Matching a wanted volume per atom in Si7Ge (R3m) by changing the biaxial strain in the (0001) plane

At what biaxial strain in the (0001) plane does Si7Ge (R3m) reach a volume per atom of 20.058 Å³, to within 0.030 Å³? I run MACE-MPA-0 calculations in MACE 0.3.16 to answer that. Keep in mind that the setup allows -2.25, -1.5, -0.75 and 0 % and nothing else.

At 0 %, the first run comes out at 20.754 Å³. At this point the result is too high, and stretching a crystal usually gives it more volume. That points to −0.75 %, and the run there gives 20.520 Å³. A straight line through the last two runs reaches the target at about −2.23 %. The nearest setting available is −2.25 %, and it gives 20.065 Å³. That is within the tolerance, and the search stops here.